Question: at which share of Hg replaced by Zn does the density of Hg3SeS2 (Cm) reach 6.53 g/cm³, within 0.20 g/cm³? Calculations with Stillinger-Weber in LAMMPS 22 Jul 2025 answer it. The accessible settings are limited to 0, 33.3, 50, 83.3 and 100 %.

Starting at 100 %, the result is 4.47 g/cm³. The value from the first run, taken at an end of the range, is too low. This leaves the settings on one side only, and 83.3 % comes next, giving 5.17 g/cm³. Drawing a straight line through the last two results puts the target near 51 %. The run at 50 %, the nearest setting, gives 6.40 g/cm³. That is within the tolerance. The search stops here, after three runs.